Using PBEsol in VASP, I vary the pressure until the volume per atom of Al4Ni5Cu3 (P3m1) is 11.227 Å³ to within 0.050 Å³. Runs are possible at 0, 5, 10, 15 and 20 GPa and at no other setting.

Run 1 at 0 GPa: 11.554 Å³.

The current value is too high, and pressure lowers the volume per atom. That points me to 5 GPa, which came out at 11.244 Å³.

That matches 11.227 Å³ within tolerance. Done.